The task is to find the strain along [0001] under uniaxial stress at which Cs4SnPI3 (P-6m2) has a mean nearest-neighbour distance of 3.504 Å, within 0.001 Å. Calculations with PBE, run in GPAW, provide the answer. The available runs cover 0, +0.5, +1 and +1.5 % and nothing in between.

The first run, at 0 %, gives 3.500 Å. So far the result is too low, and stretching a crystal usually moves its atoms apart. That points the search toward +1 %, where the value becomes 3.509 Å. Drawing a straight line through the last two points puts the target near +0.44 %. The closest setting we can use is +0.5 %, and it yields 3.504 Å. With the target reached within the tolerance, no further runs are needed. In total the search took three runs.